Using PBE+U in VASP 6.6.1, we calculate the band gap on the k-point mesh of 12 crystals of space group P6_3cm that contain oxygen one by one until one reaches 2.47 eV within 0.05 eV. Zero stands for any gap under 0.1 eV. The following table collects the volume per atom of the candidates, taken from earlier calculations.

```
candidate,volume per atom (Å³)
ErMnO3,12.57
Cs2Rb6VO6,30.42
Na2Li6CrO6,10.99
CrCu8O6,12.76
Na2Li6MnO6,11.01
La2LuCr3O9,13.65
VAg8O6,15.71
Na8MnO6,14.95
La2YCr3O9,13.88
LuMnO3,12.20
Li5CrAg3O6,11.84
HoMnO3,12.76
```

The choice follows a trend in earlier results for crystals of space group P6_3cm that contain oxygen: a larger volume per atom usually comes with a smaller band gap on the k-point mesh.

For La2YCr3O9, the first candidate, we obtain a band gap on the k-point mesh of 1.08 eV.

Since the value lies below the target, we choose a smaller volume per atom and calculate Na2Li6CrO6 (10.99 Å³), which gives 2.44 eV.

This crystal is the one the search looks for, so it ends here.